Finding the biaxial strain in the (001) plane that gives TiWSi4 (F222) a chosen volume per atom

The question here is at which biaxial strain in the (001) plane the volume per atom of TiWSi4 (F222) reaches 13.848 Å³, within 0.030 Å³. We answer it with calculations using PET-OMAD-S in UPET 0.3.1. Results can be looked up for the settings -1.6, -0.8, 0, +0.8 and +1.6 %, but not for any intermediate setting.

Starting at 0 %, we obtain 13.513 Å³. We know that stretching a crystal usually gives it more volume. With the value too low, the next run uses +1.6 % and gives 13.845 Å³. The target is reached at +1.6 %, where the value is 13.845 Å³. That took two runs altogether.